To find which of 12 crystals that contain nitrogen reached a bulk modulus of 183.9 GPa, within 8.0 GPa, candidates were calculated singly with PET-OMat-S in UPET.

Earlier calculations had already given the formation energy of each candidate, as listed below.

```
candidate           formation energy (eV/atom)
TiNb6N7 (R-3m)                         -1.0281
Ti2NbN3 (Immm)                         -1.4977
MgMnZnN3 (Cc)                          -0.3531
Li12ReMoN8 (P-4m2)                     -0.7458
Ga4In2AsN5 (Cm)                        -0.1489
Zr3Hf3C2N2 (R-3)                       -1.0969
YScIn2N4 (Pmm2)                        -0.7827
TaNb3N4 (P-6m2)                        -1.0816
AlMoN2 (P3m1)                          -0.7052
Y2Sc4GaN7 (R3m)                        -1.5866
KLiZrN2 (P-4m2)                        -0.9181
Hf4TiCrC2N4 (Amm2)                     -1.3067
```

The choice of candidates drew on a pattern seen earlier in crystals that contain nitrogen: where the formation energy was higher, the bulk modulus was mostly lower.

The calculation for YScIn2N4, the first candidate, gave 157.6 GPa.

With the result too low, the next pick was KLiZrN2, whose formation energy was lower at -0.9181 eV/atom. It gave 55.9 GPa.

Contrary to the rule of thumb, KLiZrN2 took the value further from the target. The formation energy alone did not decide the outcome, and the search continued. Since the value was below the target, Y2Sc4GaN7 was tried next, with a lower formation energy of -1.5866 eV/atom. The result was 180.1 GPa.

With that result, the search had found its crystal after three runs.